# Finding the biaxial strain in the (001) plane that gives La2TeO2 (I4/mmm) the wanted in-plane stress

The aim here is to find the biaxial strain in the (001) plane at which La2TeO2 (I4/mmm) has an in-plane stress of -2.304 GPa, within 0.300 GPa. The calculations use PET-OMat-S in UPET. Runs exist for -2, -1, +1 and +2 % and for no other settings.

The search begins at +1 %, with a result of 1.892 GPa. The value so far is too high. Since more stretching needs more tensile stress, the next setting to try is -2 %, which gives -3.176 GPa. With the target between the values at -2 % and +1 %, the next run goes to -1 % and comes out at -1.514 GPa. This search has no setting that works. The target of -2.304 GPa sits between the results for -2 % and -1 %, which are next to each other among the available settings, and neither is close enough. Of the two, -1 % comes nearest with -1.514 GPa. A linear interpolation gives about -1.5 % for the target.